The search covers 14 crystals that contain gallium and looks for a maximum zone-centre phonon frequency without LO shift of 343.88 cm⁻¹ within 6.00 cm⁻¹. Each candidate is calculated in turn with GFN1-xTB in tblite 0.8.0.

The mean atomic mass is available for all candidates beforehand:

```
candidate	structure	mean atomic mass (u)
Ga3AlAs4	P-4m2	67.0
Ga7SbAs6	I-4m2	75.7
Al2Ga3As5	R3m	63.8
Ga5SbAs6	P31m	76.7
Ga4SbAs2P	Pm	72.7
Al7GaP8	Pm	31.6
Al2Ga5As6P	R3m	63.1
Ga5As4N	R3m	66.2
Al4GaBiAs4	R3m	68.6
Ga5InAs6	R3	76.1
Ga2In3As4P	R3m	81.5
Al3GaSbAs3	R3m	62.1
Ga5InAs3P3	Pm	65.1
Ga2In5As3P4	R3m	75.9
```

Earlier results for crystals that contain gallium indicate that those with a higher mean atomic mass mostly have a lower maximum zone-centre phonon frequency without LO shift, and the search uses this.

Starting with Al4GaBiAs4, the result is 319.77 cm⁻¹. Since the value is too low, the next candidate is Al2Ga5As6P, whose mean atomic mass is lower (63.1 u). Result: 354.88 cm⁻¹. The last two results give a linear estimate of about 64.8 u for the mean atomic mass, so Ga5InAs3P3, at 65.1 u, is next. It gives 344.00 cm⁻¹. The search stops here, since this crystal matches 343.88 cm⁻¹.